At which biaxial strain in the (001) plane does the density of Fe2Co3Ni3 (P4mm) reach 8.808 g/cm³, within 0.020 g/cm³? This is answered by calculations with MACE-MPA-0 in MACE. Only the settings -3, -1.5, 0, +1.5 and +3 % can be computed.

A first calculation at 0 % gives 8.573 g/cm³. The current value is too low, and stretching a crystal usually lowers its density. Accordingly, -3 % is chosen next. It gives 8.809 g/cm³. This agrees with the target of 8.808 g/cm³ to within the tolerance, which ends the search after two runs. By interpolation between the runs, the exact target of 8.808 g/cm³ would lie at about -2.99 %.